UPET calculations with PET-MAD-S 1.6 guide the search. The target is a mean nearest-neighbour distance of 2.7574 Å for ZrTeSe (single layer), within 0.0008 Å. We vary the strain along the line at right angles to a shortest lattice vector under uniaxial stress. We restrict the search to the settings we can compute, which are -2, -1, 0, +1 and +2 %.

The first run, at 0 %, gives 2.7656 Å.

Our current result is too high. Because stretching a crystal usually moves its atoms apart, we choose −2 % next. That run gives 2.7502 Å.

The linear estimate from the last two runs is about −1.1 %. The nearest setting we can use is −1 %. The result is 2.7573 Å.

The result is within the tolerance, so no further run is needed.

The table below gives the runs in the sequence they were made.

```
strain (%)	mean nearest-neighbour distance (Å)
0	2.7656
-2	2.7502
-1	2.7573
```